I ran r2SCAN+D3(BJ) in the unnamed plane-wave code to find the biaxial strain in the (0001) plane at which MgI2 (CdI2 type) reaches a mean nearest-neighbour distance of 2.901 Å. The tolerance was 0.002 Å. The runs are limited to -1.6, -0.8, 0, +0.8 and +1.6 %.

I started at 0 %. That gives 2.921 Å.

Right now the value is too high. Since stretching a crystal usually moves its atoms apart, I moved to -1.6 %. The value there is 2.902 Å. That result meets the target within the tolerance. No further runs are needed.